Setting the density of Mg4TeSe3 (Pm-3m) by means of biaxial strain in the (111) plane

The task is to find the biaxial strain in the (111) plane at which the density of Mg4TeSe3 (Pm-3m) reaches 4.248 g/cm³, within 0.010 g/cm³. Calculations with r2SCAN in the unnamed plane-wave code answer this. Calculations are available only at -2, -1, 0, +1 and +2 %.

The search starts at 0 %. The result is 4.348 g/cm³. A result that is too high calls for a change of setting. The change is chosen because stretching a crystal usually lowers its density. +1 % is taken next. It yields 4.286 g/cm³. The last two runs define a straight line. It meets the target at about +1.6 %. The next run is at +2 %, the nearest available setting, and gives 4.225 g/cm³. Settings +1 % and +2 % are neighbours. One result lies above 4.248 g/cm³, the other below it. Both are outside the tolerance. The closer result belongs to +2 % and is 4.225 g/cm³. A linear estimate places the target at about +1.6 %.